Adjusting strain along [001] under uniaxial stress to reach a set volume per atom for Ta2W3CN4 (Amm2)

The strain along [001] under uniaxial stress is sought at which Ta2W3CN4 (Amm2) has a volume per atom of 10.305 Å³ (tolerance 0.004 Å³). Runs are done with PBEsol in the unnamed code. No settings other than -0.5, 0, +0.5 and +1 % can be run.

A first run at 0 % gives a value of 10.335 Å³.

Status: the value is too high. It is known that stretching a crystal usually gives it more volume. Setting −0.5 % lies on the side this indicates, and its result is 10.306 Å³.

The search ends here, since the result is close enough to the target. Total: two runs.